A bulk modulus of 118.8 GPa is wanted, within 6.0 GPa. The candidates are 15 crystals that contain indium. Each is calculated in turn, with PBE in Quantum ESPRESSO. Earlier work provides formation energy for each candidate, as listed in the following table.

| candidate | structure | formation energy (eV/atom) |
|---|---|---|
| LiInO | P4/mmm | −1.11 |
| InPd | CsCl type | −0.49 |
| GaIn2P3 | P3m1 | −0.27 |
| In4PN3 | P-43m | 0.13 |
| YAlIn2N4 | P3m1 | −0.56 |
| Sc3InN4 | Pm-3m | −1.32 |
| YInN2 | P4/nmm | −0.72 |
| BaIn2SbP | P6_3mc | −0.52 |
| In2Cd | antifluorite | 0.05 |
| AlIn2AsP2 | P3m1 | −0.32 |
| InCuO2 | R-3m | −1.13 |
| ScIn3 | Cu3Au type | −0.31 |
| AlIn | P4/mmm | 0.18 |
| Sc2InN3 | P-3m1 | −1.16 |
| LiIn2Pt | Heusler | −0.50 |

The choice is guided by earlier results for crystals that contain indium. In these, a higher formation energy mostly went with a lower bulk modulus. First, BaIn2SbP is calculated. The result is 37.3 GPa. The result is too low. A lower formation energy is therefore sought. Sc3InN4 is chosen (−1.32 eV/atom), and it gives 188.7 GPa. A straight line through the last two results puts the target at a formation energy of about −0.95 eV/atom. Of the crystals left, LiInO comes nearest, with −1.11 eV/atom. It gives 68.5 GPa. The last two results are joined by a straight line. It meets the target near a formation energy of −1.20 eV/atom. So Sc2InN3 is taken, at −1.16 eV/atom, and gives 186.8 GPa. Too high a value is found. Next comes InCuO2, whose formation energy is higher, at −1.13 eV/atom. The result is 124.1 GPa. The crystal sought has therefore been found.